Screening bismuth-doped crystals for a specified substitution energy

The target is a substitution energy of 3.4 eV, within 0.3 eV, among 11 bismuth-doped crystals. Calculations with PET-OMat-S in UPET 0.3.1 were done for one candidate at a time. Earlier calculations give the distance to the site's neighbours for every candidate, as shown in the following table.

```
candidate   crystal structure                      defect  mean distance to neighbours (Å)
BeCd3S4                 P-43m  Bi-doped, cell of 32 atoms                             2.50
SrLi2HfGe2              P-62m  Bi-doped, cell of 36 atoms                             2.77
RuTe2                    Pnnm  Bi-doped, cell of 24 atoms                             3.01
Ge2TeSe                   R3m  Bi-doped, cell of 28 atoms                             3.01
ZrC                 rock salt  Bi-doped, cell of 32 atoms                             2.48
ZrSiO4               I4_1/amd  Bi-doped, cell of 48 atoms                             2.06
Ca3GeO                   Imma  Bi-doped, cell of 30 atoms                             3.44
Hf2Ti5N7                 C2/m  Bi-doped, cell of 28 atoms                             2.37
Si3GeC2                  P3m1  Bi-doped, cell of 24 atoms                             2.33
Si2GeC                   P3m1  Bi-doped, cell of 36 atoms                             2.59
Sr2As                  I4/mmm  Bi-doped, cell of 30 atoms                             3.51
```

The choice of candidates was guided by earlier results for bismuth-doped crystals, in which a larger distance to the site's neighbours is mostly accompanied by a lower substitution energy.

The search started with Bi-doped Hf2Ti5N7, giving a substitution energy of 7.9 eV. The value is above the target, so the next candidate has a larger distance to the site's neighbours. This is Bi-doped RuTe2 (3.01 Å), which gives 2.5 eV. Since the result is too low, I moved to Bi-doped SrLi2HfGe2, whose distance to the site's neighbours is smaller at 2.77 Å, and this gives 0.2 eV. For Bi-doped SrLi2HfGe2 the value went the wrong way, which shows that the distance to the site's neighbours does not decide everything. The search carries on from here. Since the result is too low, I moved to Bi-doped BeCd3S4, whose distance to the site's neighbours is smaller at 2.50 Å, and this gives 3.2 eV. This is within the tolerance, so this crystal is the one that was being looked for.